I now ask what share of Te replaced by S brings the volume per atom of Ga2Tl2Te3Se (Pma2) to 24.572 Å³, allowing a tolerance of 0.200 Å³. To find out, I carried out a series of PBEsol calculations in GPAW. The available data are limited to the settings 0, 33.3, 66.7, 83.3 and 100 %.

A first calculation at 0 % yields 28.372 Å³. I began at one end of the range of settings, and the result there was too high. All remaining candidates lie on the opposite side, so the second run uses 66.7 %. It gives 25.332 Å³. The straight line through the previous two results meets the target near 83 %. I chose 83.3 % as the closest setting and obtained 24.481 Å³. This lies within the tolerance of the target, so I end the search here, after three runs.